Selecting from crystals that contain yttrium by band gap

Which of 9 crystals that contain yttrium has a band gap of 3.836 eV, within 0.200 eV? To find out, we calculate the band gap of one candidate after another with AM05 in SIESTA.

For each candidate, the formation energy is already known from previous calculations. The values are:

| candidate | formation energy (eV/atom) |
|---|---|
| YScGaN3 (P3m1) | −1.43 |
| YAlN2 (P4/mmm) | −1.24 |
| YAlN2 (P3m1) | −1.41 |
| Y2ZrHf2Ti3 (Fmm2) | 0.17 |
| YScInN3 (P3m1) | −1.36 |
| BaYO3 (Imma) | −2.84 |
| YScAlN3 (P3m1) | −1.75 |
| YZnSn (Ima2) | −0.49 |
| YAl3O6 (R3) | −3.11 |

Earlier results for crystals that contain yttrium show that those with a higher formation energy mostly have a smaller band gap. This guides the choice of the next candidate.

We start with Y2ZrHf2Ti3, which gives 0.000 eV. The result lies below the target. We therefore move to a lower formation energy and calculate BaYO3 (−2.84 eV/atom), which yields 0.000 eV. This is too low, so a crystal with a lower formation energy is next: YAl3O6, whose formation energy is −3.11 eV/atom. It gives 4.915 eV. According to the search rule and the results of the three runs made so far, the wanted formation energy lies between −3.11 eV/atom and −2.84 eV/atom. None of the crystals not yet tried lies in that range. The search therefore ends without a match, the closest result being that of YAl3O6 at 4.915 eV.